Target band gap in crystals that contain selenium

The task is to find, among 10 crystals that contain selenium, one with a band gap of 2.13 eV, within 0.10 eV. Candidates are calculated one by one with HSE06 in VASP. All structures come from an earlier relaxation with r2SCAN. Each candidate's mean atomic mass is already available. The table shows it:

<table>
<tr><th>candidate</th><th>structure</th><th>mean atomic mass (u)</th></tr>
<tr><td>CdHg2Se2S</td><td>Imm2</td><td>117.3</td></tr>
<tr><td>MgCd2Se3</td><td>Cc</td><td>81.0</td></tr>
<tr><td>BeCd4Se5</td><td>I-4</td><td>85.4</td></tr>
<tr><td>ZnCd2SeS2</td><td>Imm2</td><td>72.2</td></tr>
<tr><td>Mg2SeS</td><td>F-43m</td><td>39.9</td></tr>
<tr><td>Cd6TeSeS4</td><td>Cm</td><td>84.1</td></tr>
<tr><td>Mg3ZnSe2S2</td><td>C2</td><td>45.0</td></tr>
<tr><td>CaLa2Se4</td><td>I-42d</td><td>90.5</td></tr>
<tr><td>Cu3AsSe4</td><td>Pmm2</td><td>72.7</td></tr>
<tr><td>Zn2BeSe2S</td><td>Imm2</td><td>55.0</td></tr>
</table>

Among crystals that contain selenium, those with a higher mean atomic mass mostly have a smaller band gap. We use this trend to choose the next candidate.

We start with Cu3AsSe4, which gives 0.00 eV. The result is below the target, so we pick a crystal with a lower mean atomic mass. This is Mg3ZnSe2S2, with 45.0 u. It yields 3.65 eV. A straight line through the two latest results hits the target at a mean atomic mass of roughly 56.5 u. The best match left is Zn2BeSe2S with 55.0 u. Its value is 3.20 eV. Since the result is too high, the next choice is ZnCd2SeS2, with a higher mean atomic mass of 72.2 u. The calculation gives 2.16 eV. This crystal is the one we were looking for. The search ends after four runs.